Calculations with G0W0@r2SCAN in VASP 6.6.1 are used to find, among 12 crystals of three elements, a crystal whose band gap equals 5.186 eV to within 0.200 eV. Only one candidate is calculated at a time. Structural relaxation was carried out with r2SCAN before the calculations reported here. The candidates are listed below together with their mean atomic masses, which are known in advance.

| candidate | structure | mean atomic mass (u) |
|---|---|---|
| ScAsO4 | Cmmm | 30.6 |
| ZrAl2Ru | F-43m | 61.6 |
| SrCaO2 | P-3m1 | 39.9 |
| TiGe3O8 | P-4m2 | 32.8 |
| LiYS2 | I-42d | 40.0 |
| HfZnO3 | R-3 | 58.4 |
| LiInSe2 | I-42d | 69.9 |
| NbGaPt | half-Heusler | 119.2 |
| Hf3GeO8 | Pmmm | 61.3 |
| Si4GeC5 | P3m1 | 24.5 |
| BeSnSb2 | I-42d | 92.8 |
| LiInS2 | I-42d | 46.5 |

Candidates were chosen with reference to earlier results for crystals of three elements, which show that a higher mean atomic mass mostly goes with a smaller band gap.

The search is started with LiInSe2, which gives 3.013 eV.

Since the value is too low, the search moves to a lower mean atomic mass. For LiYS2, with 40.0 u, 4.718 eV is obtained.

A linear estimate from the two most recent results points to a mean atomic mass of about 31.8 u. The nearest remaining candidate is TiGe3O8, with 32.8 u, for which 6.965 eV is obtained.

From a linear estimate, a mean atomic mass of about 38.5 u is expected to give the target. The calculation is therefore performed for SrCaO2 (39.9 u), the closest remaining candidate, giving 5.241 eV.

This is within the tolerance of the target, 5.186 eV, and this crystal is therefore identified as the one sought. The search ended after four runs.